## Density of Ag (fcc) as a function of share of Ag replaced by Cu

The goal is the share of Ag replaced by Cu at which Ag (fcc) has a density of 9.67 g/cm³, to within 0.05 g/cm³. Runs use PET-MAD-S 1.6 in UPET. Settings available for runs: 0, 25, 62.5, 75 and 100 %. Intermediate values are not covered.

A first run at 75 % yields 9.55 g/cm³.
That is too low, and one run does not show which way to go, so a second run is made at 100 %. It gives 9.21 g/cm³.
A straight line through the two latest runs hits the target near 66 %, so the next run is at 62.5 %. It gives 9.69 g/cm³.
This matches the target of 9.67 g/cm³ within tolerance. The search stops after three runs.